We search for the biaxial strain in the (0001) plane that brings the density of Al10WMo (P312) to 5.179 g/cm³ within 0.010 g/cm³, using PET-OMAD-S in UPET. The available runs cover -2, -1, 0, +1 and +2 % and no settings in between.

A first calculation at -1 % returns 5.103 g/cm³. The current result is too low, and stretching a crystal usually lowers its density. The search therefore tries -2 % next and obtains 5.180 g/cm³. This is close enough to 5.179 g/cm³ to meet the tolerance, so no further runs follow. Interpolating the results gives about -1.99 % for exactly 5.179 g/cm³.